# On the share of Ta replaced by Sb at which Ta2O5 (Pmmn) attains a set gap between filled and empty levels

At which share of Ta replaced by Sb does the gap between filled and empty levels of Ta2O5 (Pmmn) come to 2.223 eV, within 0.010 eV? Calculations with LDA, run in VASP, are used to answer this. The crystal structures had been relaxed with a different method, HSE06, before these calculations. Runs are restricted to the settings 0, 6.25, 12.5 and 25 %.

A first run at 0 % gives 2.283 eV. The result from the first run, made at one end of the settings, is too high. The search is thus confined to one side, and 12.5 % follows. The value obtained is 2.177 eV. The last two runs, joined by a straight line, point to about 7.1 %. At 6.25 %, the nearest available, 2.249 eV is obtained. No setting meets the target. The results for the neighbouring settings 6.25 % and 12.5 % bracket 2.223 eV, yet both fall outside the tolerance. 6.25 % comes closest, at 2.249 eV. A straight line between the two results reaches the target near 8.5 %.